Question: which of the 12 crystals that contain mercury has a Young's modulus of 35.08 GPa, within 3.00 GPa? The Young's modulus is calculated with PBE in VASP 6.6.1, one candidate at a time.

The table lists the volume per atom of each candidate as obtained in earlier calculations.

\begin{tabular}{lrr}
\hline
candidate & structure & volume per atom (Å³) \\
\hline
ZnCdHgSe3 & P3m1 & 28.041 \\
MgHgTeSe & R3m & 31.895 \\
Cd2Hg2SeS3 & P3m1 & 27.500 \\
Mg3HgO4 & Cmmm & 11.112 \\
HgSiAsN & P3m1 & 19.355 \\
HgTe & P3\_121 & 33.747 \\
CdHg4S5 & I-4m2 & 26.840 \\
Zn2CdHgS4 & Cm & 23.233 \\
CdHgSeS & P3m1 & 28.441 \\
ZnCdHg2S4 & Cm & 24.907 \\
Hg5Te3Se2 & I-4m2 & 34.418 \\
Be3HgS4 & P3m1 & 17.047 \\
\hline
\end{tabular}

The choice is guided by earlier results for crystals that contain mercury, in which those with a larger volume per atom mostly have a lower Young's modulus.

1. Starting with HgTe, the Young's modulus comes out as 17.06 GPa.
2. Below the target, so the choice moves to a smaller volume per atom. MgHgTeSe (31.895 Å³) gives 36.80 GPa.

The result matches the target 35.08 GPa, so this is the crystal looked for. The search stops after two runs.